Calculations with PET-OMAD-S in UPET 0.3.1 were used to locate the biaxial strain in the (11-20) plane at which the mean nearest-neighbour distance of Mg2TeS (P3m1) came to 2.5424 Å, within 0.0020 Å. Only the settings -2.4, -1.2, 0, +1.2 and +2.4 % were available for the calculations.

At -1.2 %, the initial run resulted in 2.5225 Å.

Because stretching a crystal usually moves its atoms apart and the last result was too low, the search proceeded to 0 %. This run gave 2.5333 Å.

A linear estimate based on the last two runs gave about +1.0 %, and the next calculation was made at the nearest setting, +1.2 %. It gave 2.5417 Å.

This value fell within the tolerance, so the search was concluded after three runs.